For LiSiBO4 (I-4) we set out to find the biaxial strain in the (001) plane at which its volume per atom reaches 9.61 Å³, within 0.02 Å³, by calculation with PET-OMAD-S in UPET. Our runs are restricted to -0.8, 0, +0.8 and +1.6 %, which means any answer must come from among these points.

We began at 0 % and obtained 9.49 Å³. The value obtained so far was too low, and since stretching a crystal usually gives it more volume, the search moved to +0.8 %, which gave 9.57 Å³. The value moved toward the target but did not reach it, so we pushed on to +1.6 % and obtained 9.66 Å³. The search ended without a setting that meets the tolerance. The target of 9.61 Å³ lies between the results for the neighbouring settings +0.8 % and +1.6 %, but neither comes close enough, and the nearer of the two is +0.8 % with 9.57 Å³. A straight line between the two results reaches the target at about +1.16 %.